Which of 17 crystals that contain gallium has a Young's modulus of 178.0 GPa, within 9.0 GPa? We calculate the Young's modulus for one candidate at a time, with r2SCAN+D3(BJ)-ATM in the unnamed code. Earlier calculations give the following mean nearest-neighbour distance for the candidates:

| candidate | mean nearest-neighbour distance (Å) |
|---|---|
| LaGaAu (P6_3/mmc) | 2.862 |
| Ga3Sb2As (I-4m2) | 2.561 |
| Ga3Sb2P (I-4m2) | 2.521 |
| GaAlAs2 (P-4m2) | 2.447 |
| GaBPN (P3m1) | 1.774 |
| GaIn3BiAs3 (Amm2) | 2.623 |
| AlGaIn4N6 (Cm) | 2.010 |
| GaS (R-3m) | 2.330 |
| GaSe (P6_3/mmc) | 2.445 |
| GaIn3SbAs3 (Amm2) | 2.602 |
| GaIn2N3 (Cm) | 2.030 |
| Li3Al2GaO6 (C2/m) | 1.956 |
| GaIn3As3P (Amm2) | 2.502 |
| Ga3InTe2Se2 (P3m1) | 2.560 |
| GaS (NiAs type) | 2.616 |
| AlGaAsP (I2_12_12_1) | 2.384 |
| GaTe (P6_3/mmc) | 2.546 |

Among crystals that contain gallium, a larger mean nearest-neighbour distance has mostly gone with a lower Young's modulus in earlier results, and the choice follows this. The first candidate is GaSe, with a Young's modulus of 46.5 GPa. The value falls short, so we choose a smaller mean nearest-neighbour distance. Li3Al2GaO6, with 1.956 Å, gives 262.2 GPa. The last two results, joined by a straight line, point to a mean nearest-neighbour distance near 2.147 Å. Among those left, GaIn2N3 at 2.030 Å is closest, and it gives 182.3 GPa. This crystal fits the target within tolerance, so the search stops here.